Exercise: at which biaxial strain in the (0001) plane does the minimum direct gap of Ga3InCu4O8 (P-3m1) reach 0.952 eV, within 0.007 eV? Calculations with PBE in VASP answer this. Only the settings -3, -1.5, 0, +1.5 and +3 % can be used for runs.

Run 1, at 0 %, gives 1.002 eV. Too high. A single run does not tell the direction, so we try +3 % as well and get 0.885 eV.

The last two runs, joined by a straight line, meet the target at about +1.3 %. At +1.5 %, the nearest setting, the result is 0.954 eV. This lies within the tolerance, so the search ends after three runs.

The table below collects each run in turn, from first to last.

| strain (%) | minimum direct gap (eV) |
|---|---|
| 0 | 1.002 |
| 3 | 0.885 |
| 1.5 | 0.954 |